Target: a shear modulus of 26 GPa ± 4 GPa, sought among 14 crystals of space group Cm that contain nitrogen. Each candidate is a separate MACE-MPA-0 calculation in MACE.

The candidates and their formation energies, as obtained in earlier calculations, are as follows:

<table>
<tr><th>candidate</th><th>formation energy (eV/atom)</th></tr>
<tr><td>ZrTaNb5N7</td><td>−1.07</td></tr>
<tr><td>B6PN5</td><td>−0.72</td></tr>
<tr><td>Al4GaInN6</td><td>−1.03</td></tr>
<tr><td>YSc3In2N6</td><td>−1.15</td></tr>
<tr><td>Ga5AsP2N2</td><td>−0.25</td></tr>
<tr><td>TiTaNb5N7</td><td>−1.08</td></tr>
<tr><td>TiNbMo2N4</td><td>−0.80</td></tr>
<tr><td>Sc3Ga2InN6</td><td>−0.94</td></tr>
<tr><td>VSb3N5</td><td>0.24</td></tr>
<tr><td>HfTi2Nb3CN5</td><td>−1.31</td></tr>
<tr><td>HfTaNb5N7</td><td>−1.10</td></tr>
<tr><td>GaIn5As5N</td><td>−0.14</td></tr>
<tr><td>AlGaIn3As3N2</td><td>−0.21</td></tr>
<tr><td>ScAlIn4N6</td><td>−0.47</td></tr>
</table>

The choice was guided by earlier results for crystals of space group Cm that contain nitrogen: where the formation energy is higher, the shear modulus is mostly lower.

The first candidate is B6PN5, with a shear modulus of 185 GPa. To bring the value down, a candidate with a higher formation energy is needed. VSb3N5, whose formation energy is 0.24 eV/atom, gives 15 GPa. With the result too low, the next choice is AlGaIn3As3N2, which has a lower formation energy (−0.21 eV/atom). The calculation gives 27 GPa. This crystal meets the target within the tolerance, and the search finished after three runs.